At which pressure does the band gap of Sc2AlGaO6 (P-6m2) hit 3.55 eV, within 0.02 eV? We find out by running PBE calculations in SIESTA 5.4.2. Structural relaxation was done separately and earlier, with LDA. The settings available for runs are 0, 4, 8, 12 and 16 GPa, and only those.

At 0 GPa, the first result is 3.40 eV.

Too low at the very first setting, which was already at the edge of the range. So the search can only continue on one side, and 4 GPa is the next stop. It returns 3.54 eV. The search ends here, since this is within the tolerance. Total: two runs.